# A search of crystals that contain molybdenum for a prescribed mean nearest-neighbour distance

This entry searches 15 crystals that contain molybdenum for a mean nearest-neighbour distance of 2.58 Å, allowing a deviation of 0.04 Å. Each candidate is calculated separately with rVV10 in the unnamed plane-wave code. The candidates, together with their known mean atomic mass, are as follows:

```
candidate,mean atomic mass (u)
NbMo3Te6Se2 (Imm2),109
MoO3 (P2_1/m),36
W2Mo2Te7Se (Pm),128
MoSe2 (CdI2 type),85
VMoO5 (P4/n),32
NbMoS4 (Cm),53
Pt2Mo2Te7Se (Pm),130
Mo4Te5Se3 (Pm),105
Mo4Te7Se (P3m1),113
ReMo3Se2S6 (Cm),69
VMoSe3S (P3m1),69
WMo3Te8 (P-6m2),124
W2Mo2TeSe7 (Cm),103
TiMoS4 (C2/m),45
WMoTe4 (Cmm2),132
```

Within crystals that contain molybdenum, earlier calculations show that a larger mean nearest-neighbour distance mostly accompanies a higher mean atomic mass. Candidates are chosen with this in mind.

For VMoO5, the first candidate, the calculation yields 1.74 Å. This is too low, so a crystal with a higher mean atomic mass is taken next: WMo3Te8, whose mean atomic mass is 124 u. It gives 2.77 Å. A lower mean atomic mass is called for, as the last value was too high. For Mo4Te5Se3, with a mean atomic mass of 105 u, the calculation gives 2.70 Å. As the result exceeds the target, the next candidate should have a lower mean atomic mass. W2Mo2TeSe7, with 103 u, gives 2.58 Å. This crystal is the one sought, and the search concludes after four runs.